# Search over biaxial strain in the (0001) plane for a chosen birefringence of BaO (NiAs type)

Question: at which biaxial strain in the (0001) plane does the birefringence of BaO (NiAs type) reach 0.0669, within 0.0010? Answered with PBE calculations in Quantum ESPRESSO 7.5. The available settings are -1, -0.5, 0, +0.5 and +1 %, and no runs can be made at other values.

The first run, at -0.5 %, gives 0.0647.
This is too low, but one point gives no direction. Trying +0.5 %, which gives 0.0546.
The step went the wrong way, so the next run is at -1 %. Result: 0.0695.
The target of 0.0669 falls between the results of two adjacent settings, -1 % and -0.5 %. Both miss the tolerance, so the search stops without a match. The best available is -0.5 % at 0.0647. A linear estimate places the target at about -0.73 %.